Candidate search for a specified maximum atomic spin moment among crystals of two elements

Among 15 crystals of two elements, a crystal with a maximum atomic spin moment of 2.582 μB, within 0.100 μB, was sought. Candidates were calculated one after another using PBEsol+SOC in VASP. Structural relaxation had been done earlier with PBEsol, and those structures were used as input. For each candidate, density of states near the Fermi level was available from earlier calculations and is shown here.

```
candidate           DOS within 0.2 eV of the Fermi level (states/eV per atom)
VPd3 (I4/mmm)                                                            0.84
FeTe (rock salt)                                                         2.23
CrRh3 (Cu3Au type)                                                       0.92
FeGe (P6/mmm)                                                            0.81
Co3Pt2 (P-3m1)                                                           0.97
MnFe (R-3m)                                                              1.60
GaFe3 (P6_3/mmc)                                                         0.76
Fe3Sn (Cu3Au type)                                                       0.92
Mn3Ga (P6_3/mmc)                                                         1.50
MnZn2 (P4/mmm)                                                           0.77
FeNi (P4/mmm)                                                            0.64
MnS (wurtzite)                                                           0.48
MnFe (CsCl type)                                                         1.14
Mn3Si (Pm-3n)                                                            1.40
VAu2 (Immm)                                                              1.10
```

The choice was guided by earlier results for crystals of two elements: in most of them, a higher density of states near the Fermi level came with a smaller maximum atomic spin moment.

1. The search began with GaFe3, whose maximum atomic spin moment came out as 2.142 μB.
2. The result was below the target, so the next candidate had a lower density of states near the Fermi level. This was FeNi (0.64 states/eV per atom), which gave 2.532 μB.

This crystal was within the tolerance of the target, and the search ended after two runs.